Search among crystals with the cubic Laves structure for a target elastic constant C12

Which of 10 crystals with the cubic Laves structure has an elastic constant C12 of 78.28 GPa, within 6.00 GPa? The elastic constant C12 is calculated one candidate at a time with r2SCAN in VASP 6.6.1. The following table gives the mean nearest-neighbour distance of every candidate. The values come from earlier calculations.

| candidate | mean nearest-neighbour distance (Å) |
|---|---|
| V2W | 2.6054 |
| ScAl2 | 2.8248 |
| LaAl2 | 3.0379 |
| CaAl2 | 2.9861 |
| CaNi2 | 2.6630 |
| HfW2 | 2.8367 |
| LuAl2 | 2.8812 |
| CaPd2 | 2.8716 |
| TaV2 | 2.6575 |
| ZrCr2 | 2.6519 |

The choice is guided by earlier results for crystals with the cubic Laves structure. In these, the elastic constant C12 is mostly lower where the mean nearest-neighbour distance is larger.

LaAl2 is calculated first. The elastic constant C12 is 31.30 GPa. This is too low. A crystal with a smaller mean nearest-neighbour distance is next: LuAl2, with 2.8812 Å. It gives 37.38 GPa. The result falls short of the target. We move to ScAl2, with a smaller mean nearest-neighbour distance of 2.8248 Å, and get 38.19 GPa. To bring the value up, a crystal with a smaller mean nearest-neighbour distance is chosen. This is CaNi2 (2.6630 Å), which gives 77.77 GPa. This crystal is the one that was looked for.